**Adjustment of pressure to a target lattice parameter a in Mg2SiO4 (spinel)**

We determine the pressure for which the lattice parameter a of Mg2SiO4 (spinel) comes to 7.993 Å, within 0.005 Å, by a sequence of calculations with PET-MAD-S 1.6 in UPET 0.3.1. At settings other than 0, 2.5, 5 and 7.5 GPa, no runs could be done.

The calculation at 0 GPa serves as a starting point and gives 8.061 Å. It is known that pressure usually shortens the lattice parameters. With the current value too high, the search therefore moves to 2.5 GPa, where the result is 8.024 Å. A linear estimate from the last two results places the target near 4.6 GPa. The run is made at 5 GPa, the closest available setting, and yields 7.990 Å. With this value the tolerance is met, and the search is complete.